Among 8 crystals that contain platinum, one with a density of states near the Fermi level of 1.229 states/eV per atom, within 0.010 states/eV per atom, was to be found. Candidates were calculated one at a time with r2SCAN in GPAW.

Known values of the mean atomic mass for all candidates are listed below.

| candidate | mean atomic mass (u) |
|---|---|
| PtRuW2 (Pmm2) | 165.96 |
| InCuPt (half-Heusler) | 124.48 |
| LuPt2Si2 (I4/mmm) | 124.26 |
| MnFe2PdPt2 (P4/mmm) | 110.53 |
| PtIr7 (Fmm2) | 192.58 |
| NbPt6Mo (P-6m2) | 169.92 |
| Pd3PtSi4 (R3) | 78.34 |
| YPt (Pnma) | 141.99 |

For crystals that contain platinum, a higher mean atomic mass has been found in earlier results to go mostly with a higher density of states near the Fermi level. The choice was guided by this. The first calculation was done for MnFe2PdPt2 and gave a density of states near the Fermi level of 0.601 states/eV per atom. Too low a result was obtained, and the next candidate, PtIr7, was picked for its higher mean atomic mass of 192.58 u. Its result is 1.235 states/eV per atom. This crystal is therefore the one that was looked for, and the search was ended there.